Matching a wanted band gap within crystals that contain gallium

This section describes a search over 12 crystals that contain gallium. The target is a band gap of 2.236 eV, with a tolerance of 0.100 eV, and each band gap is computed with HSE06 in the unnamed code, one candidate at a time. The table below lists the mean atomic mass of each candidate, which is already known.

```
candidate,structure,mean atomic mass (u)
Ga4SbAs3,Cm,78.2
GaAlP2,P3m1,39.7
Ga3In5,Fmmm,97.9
Ga4Bi3Sb,P-43m,128.4
ScGaB2O6,R-3,23.2
GaN,wurtzite,41.9
ScGa3C3,P6_3/mmc,41.5
GaIn,Cmmm,92.3
GaAlAs2,P3m1,61.6
GaSb,rock salt,95.7
GaAlSb2,P3m1,85.1
GaN,rock salt,41.9
```

In crystals that contain gallium, as earlier results show, the band gap mostly decreases as the mean atomic mass becomes higher. This served as our guide in the search.

We start with ScGa3C3, which gives 1.093 eV. Too low, so we move to a lower mean atomic mass. The candidate ScGaB2O6 has 23.2 u and gives 6.508 eV. A straight-line estimate through the latest two results gives a mean atomic mass of about 37.6 u. Of the candidates not yet calculated, GaAlP2 lies nearest, at 39.7 u, and yields 2.305 eV. This is within the tolerance of the target value, so this crystal is the one we wanted and no further candidates need to be checked.